## Finding the strain along [110] under uniaxial stress that gives SiC (zinc blende) its wanted transverse strain

This search targets a transverse strain of 0.132 %, within 0.030 %, for SiC (zinc blende). The variable is the strain along [110] under uniaxial stress, and LDA calculations in CP2K 2026.2 supply each value. Only the settings -2, -1, +1 and +2 % enter the calculations, so the answer must come from among them.

A first run at -2 % returns 0.287 %. The current result is too high, and a crystal that is stretched in one direction usually shrinks across it. The next run therefore uses +1 % and yields -0.147 %. A straight line through the last two runs reaches the target at about -0.9 %. The nearest available setting is -1 %, and it gives 0.144 %. This is within the tolerance of the target value, so the search ends.